Search over biaxial strain in the (001) plane for a chosen density of AlGa2InSb4 (Pmm2)

Calculations with r2SCAN in the unnamed plane-wave code were used to find at which biaxial strain in the (001) plane the density of AlGa2InSb4 (Pmm2) came to 5.371 g/cm³, within 0.007 g/cm³. Calculations could be carried out only at -2.4, -1.6, -0.8 and 0 %.

The search began at 0 %, where the calculation gave 5.228 g/cm³. The result up to this point was too low. Because stretching a crystal usually lowers its density, the setting was changed to -1.6 %. This gave 5.321 g/cm³. From the last two runs, a linear estimate placed the target at roughly -2.46 %. The nearest setting available was -2.4 %, which gave 5.370 g/cm³. This lay within the tolerance, and no further settings were tried.